# Screening crystals that contain germanium by minimum direct gap

This search uses LDA in VASP to calculate the minimum direct gap of 9 crystals that contain germanium, one at a time, until one comes to 1.240 eV within 0.090 eV. Before these calculations, the crystal structures were relaxed with PBEsol.

Already known for all candidates is the mean atomic mass, listed below.

| candidate | mean atomic mass (u) |
|---|---|
| Mg2GeSnO6 (R3) | 34 |
| TaAlGe2O6 (P4/mmm) | 45 |
| Ge2SnO6 (C2/c) | 40 |
| Si3GeP4SeO (P1) | 38 |
| Na2GeO3 (Cmc2_1) | 28 |
| Si2Ge3SnN8 (Pm) | 36 |
| Si10Ge5Sn (P1) | 48 |
| Si2GeN4 (P2_1/m) | 26 |
| Hf3Ge3N8 (R3) | 62 |

Among crystals that contain germanium, a higher mean atomic mass has mostly gone with a smaller minimum direct gap in earlier results. That is used here to pick candidates.

For the first candidate, Na2GeO3, the calculated minimum direct gap is 3.228 eV.

Above target. Next is TaAlGe2O6, chosen for its higher mean atomic mass (45 u), and it gives 1.230 eV.

This crystal fits the target, and the search ends here.